# Which biaxial strain in the (001) plane gives ZrVW (Imma) the wanted volume per atom

I looked for the biaxial strain in the (001) plane at which the volume per atom of ZrVW (Imma) comes to 16.88 Å³, within 0.01 Å³, using PBEsol in VASP. The setup allows runs at -1.5, -1, -0.5 and 0 % and at no other settings.

At 0 %, the first run gives 16.99 Å³.

The value so far is too high. Since stretching a crystal usually gives it more volume, the next run was −0.5 %, which gave 16.93 Å³.

The linear estimate from the last two runs is about −0.92 %. The closest setting available is −1 %, giving 16.87 Å³.

The result is within the tolerance. The search is finished after three runs.